# Tuning the mean nearest-neighbour distance of NaMgAs (P4/nmm) by strain along [100] under uniaxial stress

We search for the strain along [100] under uniaxial stress that brings the mean nearest-neighbour distance of NaMgAs (P4/nmm) to 2.7686 Å ± 0.0004 Å, using r2SCAN in the unnamed plane-wave code. Only -1.5, -1, -0.5 and 0 % can be used as settings for the runs.

We start at 0 % and obtain 2.7740 Å. Because stretching a crystal usually moves its atoms apart, a value that is too high points to −1 % as the next setting. That run gives 2.7685 Å. This is within the tolerance, so the search ends after two runs.